For GeSb (rock salt), I look for the biaxial strain in the (001) plane that brings the Fermi velocity to 13.664 ×10⁵ m/s, with a tolerance of 0.030 ×10⁵ m/s. Each run is a PBE calculation in Quantum ESPRESSO. The settings at which I am able to carry out runs are 0, +1, +2 and +3 %.

I start with a run at 0 % and obtain 13.968 ×10⁵ m/s.
At the extreme setting I started from, the result was too high. With just one direction left open, +1 % is next, and it gives 13.839 ×10⁵ m/s.
From the last two runs, a straight line suggests about +2.4 %. I take +2 %, the nearest available setting, which gives 13.653 ×10⁵ m/s.
That meets the tolerance, and the search is complete.